## The pressure at which Si3C2 (Imm2) reaches the wanted volume per atom

To find the pressure at which Si3C2 (Imm2) has a volume per atom of 12.011 Å³ (within 0.100 Å³), I did a series of PBE runs with VASP 6.6.1. Bear in mind that the only settings available for runs are 0, 5, 10, 15 and 20 GPa.

Starting at 0 GPa, I obtained 12.269 Å³. So far the value had come out too high. As pressure lowers the volume per atom, the sensible next step was 10 GPa, and that run gave 11.328 Å³.

A linear estimate from the last two points puts the target at roughly 2.7 GPa, so the next run was at 5 GPa, the closest available setting, giving 11.719 Å³. None of the available settings gets within the tolerance. The target of 12.011 Å³ sits between the results for 0 GPa and 5 GPa, adjacent settings, and the better of them is 0 GPa with 12.269 Å³. A linear interpolation suggests the target would be reached at about 2.3 GPa.